The question was which of 12 crystals that contain aluminium had a bulk modulus of 127.39 GPa, within 6.00 GPa. The bulk modulus was calculated for one candidate at a time with PBE in the unnamed code.

Values of the formation energy for all candidates came from earlier calculations and are shown below.

\begin{tabular}{lrr}
\hline
candidate & structure & formation energy (eV/atom) \\
\hline
ScAlN2 & C2 & -1.435 \\
GaAlSb2 & C2/m & 0.031 \\
Al2GaAsN2 & Imm2 & -0.642 \\
Ca2TaAlO6 & P4/mmm & -2.977 \\
Al2AsP & P3m1 & -0.550 \\
Sc2AlN3 & Immm & -1.561 \\
Al3Ga3Ni2Pt2 & Pm & -0.640 \\
AlInCdO4 & R3m & -1.849 \\
Sc4AlInN6 & C2/m & -1.333 \\
AlP & wurtzite & -0.634 \\
AlSn & WC type & 0.197 \\
AlInO3 & C2/m & -2.238 \\
\hline
\end{tabular}

In selecting candidates, I relied on the trend found earlier for crystals that contain aluminium: those with a higher formation energy mostly showed a lower bulk modulus.

1. The first candidate was Sc4AlInN6, whose bulk modulus came out as 195.81 GPa.
2. The result was too high. A candidate with a higher formation energy was therefore chosen, GaAlSb2 at 0.031 eV/atom, and it gave 51.17 GPa.
3. From the last two results, a straight line suggested a formation energy of about -0.688 eV/atom. Among those left, Al2GaAsN2 was nearest at -0.642 eV/atom, and its result was 124.48 GPa.

This was the crystal that had been sought, and the search ended there.